Finding the pressure at which C (diamond) reaches a target longitudinal speed of sound

Target: a longitudinal speed of sound of 17.396 km/s for C (diamond), within 0.020 km/s. Setting to vary: pressure. Each value is calculated with PET-OMAD-S in UPET 0.3.1. Only 0, 3, 6, 9 and 12 GPa can be used as settings.

The search begins at 0 GPa, where the value is 17.208 km/s. As the first run was made at an end of the range and fell short, there is just one direction left to explore. Trying 6 GPa gives 17.393 km/s. Close enough. The search stops after two runs.